Strain along [0001] under uniaxial stress as a control parameter for the density of Zn2TeSe (P3m1)

The question addressed here is the strain along [0001] under uniaxial stress needed for the density of Zn2TeSe (P3m1) to reach 5.463 g/cm³ within 0.005 g/cm³. It is answered by r2SCAN calculations run in VASP 6.6.1. Calculations are available only at -3.6, -2.4, -1.2 and 0 %.

A first calculation at -2.4 % yields 5.536 g/cm³. So far the value is too high. It is known that stretching a crystal usually lowers its density. The next run accordingly used -1.2 % and obtained 5.502 g/cm³. A straight line through the previous two results crosses the target at about +0.2 %. Taking the nearest available setting, 0 %, yields 5.464 g/cm³. This meets the target 5.463 g/cm³ within the tolerance, and no further run is needed.